# Identifying a crystal with a prescribed substitution energy among bismuth-doped crystals

We searched among 12 bismuth-doped crystals for one with a substitution energy of 2.4 eV, within 0.2 eV, calculating the substitution energy with PET-OMat-S in UPET for one candidate at a time.

Earlier calculations provide the change in volume per atom for each candidate, and these values are collected in the following table.

```
candidate  crystal structure                      defect  change in volume (%)
GaAlSb2                P-4m2  Bi-doped, cell of 32 atoms                   0.7
Au5Sn                    R32  Bi-doped, cell of 24 atoms                   1.4
Ti4C3N                 Pm-3m  Bi-doped, cell of 32 atoms                   4.1
ScTe               NiAs type  Bi-doped, cell of 36 atoms                   2.0
WMo3N4                 P-3m1  Bi-doped, cell of 32 atoms                   3.8
Al2CdS4               spinel  Bi-doped, cell of 28 atoms                   2.5
Ti3MoCN3                Amm2  Bi-doped, cell of 32 atoms                   4.3
GeSiC2                 P-4m2  Bi-doped, cell of 32 atoms                   2.9
Cd2GeSnO6                 R3  Bi-doped, cell of 40 atoms                   5.3
GaAs                wurtzite  Bi-doped, cell of 48 atoms                   1.6
Ca3GeO                  Imma  Bi-doped, cell of 30 atoms                   1.6
Cu2Sb                 P4/nmm  Bi-doped, cell of 24 atoms                   1.1
```

The choice of candidates was guided by earlier results for bismuth-doped crystals, in which a larger change in volume per atom mostly goes together with a higher substitution energy.

We began with Bi-doped GaAlSb2, for which the calculation yields 0.5 eV. The value falls short of the target, and we therefore selected Bi-doped Ca3GeO, whose change in volume per atom of 1.6 % is larger. Its calculation gives -0.2 eV. The value for Bi-doped Ca3GeO departs further from the target, against the expected trend, so the change in volume per atom evidently does not determine the outcome on its own. We nevertheless continued the search. As the value lies below the target, the search continued with Bi-doped Al2CdS4, which has a larger change in volume per atom of 2.5 % and gives 2.3 eV. This candidate is accordingly the crystal in question, which brought the search to an end.